For TiWO5 (Pmn2_1), which biaxial strain in the (001) plane gives an in-plane stress of -4.523 GPa, within 0.700 GPa? I find out by running PBE calculations in VASP 6.6.1. I can only run the calculations at -2.4, -1.2, +1.2 and +2.4 %, so the answer must be picked from these settings.

At +2.4 %, the first result is 4.733 GPa. The current result is too high. I use the fact that more stretching needs more tensile stress to choose the side, and run +1.2 %. The result is 2.600 GPa.

I fit a straight line to the last two runs and read off about -2.8 %. The run at -2.4 %, the nearest available setting, gives -6.673 GPa. According to a linear estimate from the last two runs, about -1.6 % should hit the target. The nearest available choice is -1.2 %. It yields -3.111 GPa. The search ends without a match. The target of -4.523 GPa lies between the results for -2.4 % and -1.2 %, which are neighbours, yet both miss the tolerance. I report -1.2 % as the closest, with -3.111 GPa. Interpolating linearly between the two gives about -1.7 %.

All runs from this section appear in the table below, in the same order as I made them.

\begin{tabular}{lr}
\hline
strain (\%) & in-plane stress (GPa) \\
\hline
2.4 & 4.733 \\
1.2 & 2.600 \\
-2.4 & -6.673 \\
-1.2 & -3.111 \\
\hline
\end{tabular}